Among 11 crystals of four elements, one with a longitudinal speed of sound of 5.1 km/s, within 0.1 km/s, is sought. Candidates are calculated one at a time with MACE-MPA-0 in MACE. The volume per atom of each candidate, known from earlier calculations, is listed below.

```
candidate,structure,volume per atom (Å³)
MgZn2CdO4,Cm,13.4
Al5Ni2Pt2Ir,Cm,14.8
BaGe2PbO6,Fm-3m,12.3
KHf2AlO6,Fm-3m,14.1
Cd2Hg2SeS3,P3m1,27.7
Cs2Pd2PtSe4,Fmmm,30.6
BaSrIrO4,I4mm,15.1
Cd2Ag3BiO6,C2/m,16.6
MnFe2Co2Ni7,P2/m,11.3
NbIr2MoSi2,Pmn2_1,14.5
TiNbPb2O6,Pmm2,13.7
```

The choice is guided by earlier results for crystals of four elements, in which the longitudinal speed of sound is mostly lower where the volume per atom is larger.

Starting with MgZn2CdO4, the result is 5.4 km/s. Too high. Moving to a larger volume per atom, the next candidate is BaSrIrO4 (15.1 Å³), which gives 4.8 km/s. Drawn through the last two results, a straight line meets the target at a volume per atom of about 14.3 Å³. Nearest among those left is NbIr2MoSi2, at 14.5 Å³. It yields 5.8 km/s. Since the result lies above the target, the next candidate should have a larger volume per atom. The choice is Al5Ni2Pt2Ir (14.8 Å³), giving 5.1 km/s. This crystal is therefore the one sought, found after four runs.